### Selecting a crystal from crystals of four elements by its effective hole mass

The question in this part is which of 10 crystals of four elements has an effective hole mass of 0.52 mₑ, within 0.02 mₑ, where the effective hole mass is calculated for one candidate at a time with mBJ in VASP. The crystal structures used here had already been relaxed with PBE before these calculations were carried out. The table below gives the band gap for each candidate, taken from earlier calculations.

| candidate | band gap (eV) |
|---|---|
| ZrTiGe2O6 (Amm2) | 2.82 |
| Sc2AlGaN4 (Pmm2) | 2.33 |
| Mg2Zn2TeSe3 (Fmm2) | 2.84 |
| Zn6Hg2SeS7 (P3m1) | 1.96 |
| Sc2AlGaN4 (P4/mmm) | 1.50 |
| Lu2TaNbO8 (P2) | 4.58 |
| Y2ScInN4 (R3m) | 1.76 |
| AlGa2SbP2 (P3m1) | 0.48 |
| Mg3Zn4CdS8 (Pm) | 3.73 |
| Cd3TeSeS (Cm) | 1.19 |

Among crystals of four elements, previous results suggest that when the band gap is larger, the effective hole mass is mostly larger too, so this relation was used to select candidates. I started with Zn6Hg2SeS7, and its effective hole mass comes out as 0.76 mₑ. The result is too high, which points to a smaller band gap. The next candidate is therefore Sc2AlGaN4 (P4/mmm), with a band gap of 1.50 eV, and it gives 0.38 mₑ. According to a straight line through the last two results, a band gap of about 1.67 eV should meet the target. The closest of the remaining crystals is Y2ScInN4, with 1.76 eV, which gives 0.52 mₑ. As this falls within the allowed deviation from 0.52 mₑ, this crystal is the one that was sought, and the search stopped here.